### Search for a given mean nearest-neighbour distance among crystals that contain lutetium

Which of 10 crystals that contain lutetium has a mean nearest-neighbour distance of 2.042 Å, within a tolerance of 0.030 Å? To answer this, the mean nearest-neighbour distance is computed for each candidate in turn with PET-OMAD-S in UPET 0.3.1.

The following table lists the candidates together with their mean atomic mass, which is already known.

```
candidate,structure,mean atomic mass (u)
Lu2HfB6,R-3m,65.92
LuZn,CsCl type,120.17
LuTiRu2,Heusler,106.24
Lu4SeS3,Pm-3m,109.38
LuSc3Au4Sn4,P-43m,131.05
LuMgAgB6,Amm2,41.33
Lu2YB6,R-3m,55.97
Lu2SeS,P4/mmm,115.24
Lu2Zn3In3,Pmm2,111.32
Lu4Se3S,Pm-3m,121.11
```

The choice of candidates rests on earlier findings for crystals that contain lutetium, according to which their mean atomic masses and mean nearest-neighbour distances mostly increase together.

The initial candidate, Lu2YB6, gives a value of 2.105 Å.

As the result is too high, LuMgAgB6 is chosen next, its mean atomic mass of 41.33 u being lower. It produces 2.015 Å.

The value lies within the tolerance of the target, and the crystal sought has been identified after two runs.